This search covers 9 crystals that contain fluorine. It seeks a band gap of 5.665 eV (tolerance 0.200 eV) and calculates it with LDA in SIESTA for one candidate at a time. The geometries come from an earlier relaxation with PBE+D3(BJ).

The candidates and their known mean atomic masses:

<table>
<tr><th>candidate</th><th>structure</th><th>mean atomic mass (u)</th></tr>
<tr><td>AsP3H16F4</td><td>Cm</td><td>10.8</td></tr>
<tr><td>Ta2CuP3F3</td><td>Cm</td><td>63.9</td></tr>
<tr><td>AsH4F</td><td>P6_3mc</td><td>16.3</td></tr>
<tr><td>MoPF</td><td>P-6m2</td><td>48.6</td></tr>
<tr><td>TaSbF8</td><td>P2/m</td><td>45.5</td></tr>
<tr><td>AuBiF4</td><td>Cmmm</td><td>80.3</td></tr>
<tr><td>CdHgAsF</td><td>P-6m2</td><td>101.7</td></tr>
<tr><td>As3PH16F4</td><td>Cm</td><td>14.5</td></tr>
<tr><td>PH4F</td><td>P6_3mc</td><td>9.0</td></tr>
</table>

Earlier results for crystals that contain fluorine show that those with a higher mean atomic mass mostly have a smaller band gap. This guides the choice here.

The search starts with As3PH16F4, which gives 5.458 eV. That is too low, so a crystal with a lower mean atomic mass is next: AsP3H16F4, at 10.8 u. It gives 5.630 eV. This crystal is the one looked for, found after two runs.